**Finding the biaxial strain in the (0001) plane at which Y2Sc3N5 (R-3m) reaches a target density**

The question is which biaxial strain in the (0001) plane gives Y2Sc3N5 (R-3m) a density of 5.137 g/cm³, with a tolerance of 0.020 g/cm³. PET-OMat-S calculations in UPET settle it. Only the settings -4.5, -3, -1.5 and 0 % are available for calculation, and no values in between can be run.

First, 0 %: the run gives 4.969 g/cm³. It is known that stretching a crystal usually lowers its density. Because the current value is too low, the next run used -3 % and obtained 5.213 g/cm³. A straight line through the last two runs reaches the target at about -2.1 %. The nearest available setting, -1.5 %, gives 5.089 g/cm³. Between the adjacent settings -3 % and -1.5 % the result crosses 5.137 g/cm³, but neither lands within the tolerance, so no available setting fits. The nearest result is 5.089 g/cm³, from -1.5 %. A straight line through both results meets the target at roughly -2.1 %.